To find the strain along [100] under uniaxial stress for which the uniaxial stress of CaCu2O3 (Pmmn) is 3.1 GPa (within 0.4 GPa), I ran a series of PBEsol calculations in the unnamed code. Only -3, -1.5, +1.5 and +3 % can be used as settings.

At −3 %, the first calculation yields −4.5 GPa. At this point the result was too low. It is known that more stretching needs more tensile stress, so the next run used +1.5 % and gave 2.2 GPa.

The change was in the right direction but too small. Going further, to +3 %, gives 4.3 GPa. No available setting meets the tolerance. The target of 3.1 GPa lies between the results for +1.5 % and +3 %, which are neighbouring settings, but neither is close enough. The closer of the two is +1.5 %, with 2.2 GPa. A straight line between the two results reaches the target at about +2.1 %.